### Finding the share of Ga replaced by In that gives ScGaN2 (P4/mmm) a chosen lattice parameter c

For ScGaN2 (P4/mmm), a lattice parameter c of 4.489 Å is targeted, with a tolerance of 0.010 Å. The share of Ga replaced by In is varied, and each setting is calculated with MACE-MPA-0+D3(BJ) in MACE. Only the settings 0, 33.3, 66.7 and 100 % are accessible in the calculations.

The initial setting is 0 %. It gives 4.379 Å. The first run was made at an extreme setting. Its result was too low. This left only the settings on one side as candidates. The next choice was 33.3 %, which gave 4.449 Å. Following a straight line through the two latest results, the target should lie near 52 %. The run is made at 66.7 % and yields 4.515 Å. No available setting gives a result within the tolerance. The target of 4.489 Å is bracketed by the neighbouring settings 33.3 % and 66.7 %. Of these, 66.7 % comes closest, with 4.515 Å. A straight line through the two results meets the target at roughly 54 %.

The table that follows records each run in the sequence in which it was performed.

```
share replaced (%)  c (Å)
0                   4.379
33.3                4.449
66.7                4.515
```